For Mg3ZnO4 (Pmmm), the volume per atom depends on the strain along [100] under uniaxial stress. Runs with PET-MAD-S 1.6 in UPET 0.3.1 find the strain along [100] under uniaxial stress that gives 9.39 Å³, within 0.01 Å³. The available settings are -3, -2, -1 and 0 %. No other setting can be run.

At -3 %, the first run gives 9.22 Å³. Result so far: too low. From physics, stretching a crystal usually gives it more volume. The search therefore continues with -2 %, which gives 9.28 Å³. From the last two runs, a straight line puts the target at about -0.2 %. At 0 %, the closest setting, the run gives 9.39 Å³. The target 9.39 Å³ is met within the tolerance. The search ends here.